Tuning the work function of YNbPd (I4mm) through the thickness of a film with (110) faces

Our aim is a work function of 2.36 eV for YNbPd (I4mm), within 0.03 eV, by choosing the thickness of a film with (110) faces. We find the right setting through PBE calculations done with SIESTA. Before these calculations, the structures were relaxed with a different method, PBEsol. For this question, results are available only for 4.6, 6.8, 9.1 and 11.4 Å.

We begin at 6.8 Å, which gives 2.65 eV.

That lies above the target. To see which direction helps, we add a run at 4.6 Å, and obtain 2.35 eV.

This is within the tolerance, so the search ends here.